## Strain along [111] under uniaxial stress and the volume per atom of GaP (zinc blende)

Calculations with PBE in Quantum ESPRESSO 7.5 are used to locate the strain along [111] under uniaxial stress at which the volume per atom of GaP (zinc blende) equals 21.11 Å³ to within 0.03 Å³. Runs are available only at -2, -1, 0, +1 and +2 %.

The first run, at 0 %, gives 20.91 Å³. The last result is too low. Given that stretching a crystal usually gives it more volume, the search continues with +2 %. The result there is 21.19 Å³. A straight line through the last two runs reaches the target at about +1.4 %. The nearest available setting, +1 %, gives 21.05 Å³. Neither +1 % nor +2 % gives a result within the tolerance, although the target of 21.11 Å³ falls between them. These are neighbouring settings, so no other choice remains. The closest result is 21.05 Å³, for +1 %, and a straight line between the two points reaches the target at about +1.4 %.